Which value of the biaxial strain in the (001) plane gives Li4Mg (C2/m) the required in-plane stress

In this exercise we ask at which biaxial strain in the (001) plane the in-plane stress of Li4Mg (C2/m) reaches -0.95 GPa, within 0.10 GPa. We answer it with PBEsol calculations in VASP 6.6.1. For this exercise, a calculation can be done at -3, -1.5, +1.5 and +3 %, but not in between or beyond these values.

We start at +3 %. The result is 1.07 GPa. So far the result is too high. Here it helps that more stretching needs more tensile stress. Following that, we move to +1.5 %, which gives 0.55 GPa. The last two runs define a straight line that meets the target at around -2.8 %. At -3 %, the closest setting, we get -0.92 GPa. That is within the tolerance of the target, so no further runs are needed.

Here is the complete list of runs, in the order in which they were done.

```
strain (%)	in-plane stress (GPa)
3	1.07
1.5	0.55
-3	-0.92
```